I looked for one of 14 crystals that contain rhenium with a density of states near the Fermi level of 0.759 states/eV per atom within 0.020 states/eV per atom, calculating the candidates one by one with LDA (VWN) in FLEUR. Bear in mind that the structures were relaxed with a different method, PBEsol, before these runs.

We already have the mean atomic mass for all of them, as listed here.

| candidate | structure | mean atomic mass (u) |
|---|---|---|
| Re2W | Fmmm | 185 |
| ReGe2 | I4/mmm | 110 |
| NiReBi | half-Heusler | 151 |
| RuRe | P3m1 | 144 |
| ReMo2 | Fmmm | 126 |
| Nb2VRe | P2/m | 106 |
| Ca2TiReO6 | Fm-3m | 41 |
| MnReS4 | P2/m | 62 |
| Re5Mo3 | P4/mmm | 152 |
| Ta2Re3 | R-3m | 184 |
| FeReS4 | P2/m | 62 |
| Zn2AuRe | P4/mmm | 128 |
| RuRe | R-3m | 144 |
| Y2AlRe2Sb | Amm2 | 116 |

Earlier results for crystals that contain rhenium show that those with a higher mean atomic mass mostly have a higher density of states near the Fermi level, and I used that to guide the choice.

I started with ReGe2, which came out at 0.519 states/eV per atom. Too low, so I moved to a crystal with a higher mean atomic mass, namely RuRe (P3m1) (144 u), which gave 0.758 states/eV per atom. This crystal fits the target, so no further candidates needed checking.